Target: a volume per atom of 11.36 Å³ ± 0.20 Å³ for ScN (rock salt). Parameter varied: share of Sc replaced by Al. Method: PBE, Quantum ESPRESSO. The protocol allows calculations at 0, 25, 50, 75 and 100 % and at no intermediate or further settings.

The first run is made at 50 % and gives 10.18 Å³.

With the result below the target and only one point available, a probe at 75 % follows and yields 9.39 Å³.

The result moved away from the target, so the direction is reversed and 0 % is tried, yielding 11.47 Å³.

With this result inside the tolerance, the search is concluded.

Interpolation between runs: exactly 11.36 Å³ at about 4.3 %.